Setting the volume per atom of TiO2 (I4_1/amd) through the choice of biaxial strain in the (001) plane

Calculations with Buckingham in LAMMPS 22 Jul 2025 determine at which biaxial strain in the (001) plane the volume per atom of TiO2 (I4_1/amd) reaches 11.21 Å³ within 0.02 Å³. The accessible settings are limited to -1.2, 0, +1.2 and +2.4 %.

At 0 %, the first run yields 11.34 Å³.

−1.2 % is chosen next because the value is too high and stretching a crystal usually gives it more volume. It gives 11.21 Å³.

This is within tolerance of the target, and the search ends.